Aim of these runs: find the pressure at which the lattice parameter c of TiSnS4 (Imma) comes to 9.848 Å within 0.020 Å. Method: PBEsol, program: VASP. The settings available to me are 0, 1, 2, 3 and 4 GPa, and no others.

First run at 0 GPa: 10.158 Å. The last result is too high, and pressure usually shortens the lattice parameters. I therefore chose 1 GPa as the next setting. Result: 10.067 Å.

The linear estimate from the last two runs is about 3.4 GPa. Nearest setting available: 3 GPa. Result: 9.918 Å. From a straight line through the last two runs the target should lie at about 3.9 GPa. At 4 GPa, the closest I can use, I get 9.851 Å. 4 GPa meets the target: 9.851 Å, after four runs.